**Exercise: choosing among crystals of two elements by longitudinal speed of sound**

Task: search 11 crystals of two elements for a longitudinal speed of sound of 2.820 km/s within 0.200 km/s, running PBEsol in GPAW for one candidate at a time.

From earlier calculations, the candidates have the following values of volume per atom.

| candidate | volume per atom (Å³) |
|---|---|
| AgPd (P4/mmm) | 15.512 |
| Au2Pb (cubic Laves) | 21.142 |
| FeF2 (P4_2/mnm) | 11.835 |
| AuPt3 (Cu3Au type) | 15.575 |
| ScN (NiAs type) | 11.493 |
| GaNi3 (Cu3Au type) | 11.063 |
| FeCo (CsCl type) | 11.106 |
| CdF2 (fluorite) | 12.951 |
| Si11Ge (Pmm2) | 20.339 |
| Mo4C3 (Cmmm) | 10.954 |
| ZrAg (P4/nmm) | 19.316 |

Use the trend found earlier for crystals of two elements: a larger volume per atom mostly means a lower longitudinal speed of sound. First, AuPt3. Its longitudinal speed of sound comes out as 4.015 km/s. The result is above the target, so we move to a larger volume per atom and take Si11Ge, at 20.339 Å³. Result: 8.150 km/s. The value for Si11Ge is further off than before, against the rule of thumb. Volume per atom is not all that matters, and the search continues. To bring the value down, we choose a larger volume per atom. Au2Pb has 21.142 Å³ and gives 2.939 km/s. This is the one looked for. It agrees with 2.820 km/s within the tolerance.